This search uses PET-OMAD-S in UPET to find the pressure at which NaCl (rock salt) reaches a longitudinal speed of sound of 5.642 km/s within 0.050 km/s. Runs were not possible at arbitrary settings. We could use 0, 2, 4 and 6 GPa and no others.

A first run at 0 GPa returns 4.558 km/s.

We started at the edge of the range of settings. That result was too low, which left only the settings on one side as candidates. Of these, 2 GPa came next, with a result of 5.039 km/s.

From a linear estimate based on the last two runs, about 4.5 GPa should reach the target. The closest setting available is 4 GPa, giving 5.336 km/s.

Assuming the result changes linearly through the last two runs, the target lies at about 6.1 GPa. Using the nearest possible setting, 6 GPa, we obtain 5.635 km/s.

That is close enough to the target of 5.642 km/s, and no further runs were needed. In total the search took four runs.